The question: at which biaxial strain in the (0001) plane does the strain normal to the plane of Si3SnO8 (P3) reach 0.93 %, within 0.10 %? Calculations with PET-OMAD-S in UPET answer it. Only the settings -3, -1.5, +1.5 and +3 % are open to us.

We begin at +3 %. The result is −1.06 %.

At this point the value is too low. A known fact helps here: a crystal that is stretched in a plane usually gets thinner across it. It points the search toward −1.5 %. The value for −1.5 % is 0.43 %.

A straight line through the last two runs reaches the target at about −3.0 %. The nearest available setting is −3 %. It gives 0.92 %.

This falls within the tolerance. No further runs are needed.